Goal: a band gap of 3.59 eV, to within 0.30 eV. The candidates are 10 crystals that contain calcium. LDA calculations in GPAW 26.7.0 are run for one at a time. Each crystal structure was first relaxed with PBE, then used in these calculations.

We already have the mean atomic mass for all candidates:

| candidate | structure | mean atomic mass (u) |
|---|---|---|
| SrCaHf2O6 | P4/mmm | 58.1 |
| Ca2TiSiO6 | Fm-3m | 25.2 |
| CaLiInF6 | P-31c | 30.6 |
| CaPd2As2 | I4/mmm | 80.6 |
| Ca3SbN | Pm-3m | 51.2 |
| Ca3Al2N4 | C2/c | 25.6 |
| CaF2 | Pnma | 26.0 |
| CsCaF3 | cubic perovskite | 46.0 |
| CaPd2P2 | I4/mmm | 63.0 |
| Ca2Bi | I4/mmm | 96.4 |

The choice is guided by earlier results. In crystals that contain calcium, a higher mean atomic mass mostly comes with a smaller band gap.

The first candidate is CaPd2P2. Its band gap comes out at 0.00 eV.

That is too low. So a crystal with a lower mean atomic mass comes next: CaF2, whose mean atomic mass is 26.0 u. It gives 7.10 eV.

Linear estimate: mean atomic mass near 44.3 u. Of the remaining crystals, CsCaF3 is closest (46.0 u). The calculation gives 6.54 eV.

Above target, so the search turns to a higher mean atomic mass. SrCaHf2O6 has 58.1 u and gives 3.54 eV.

That is close enough to 3.59 eV. The search ends after four runs.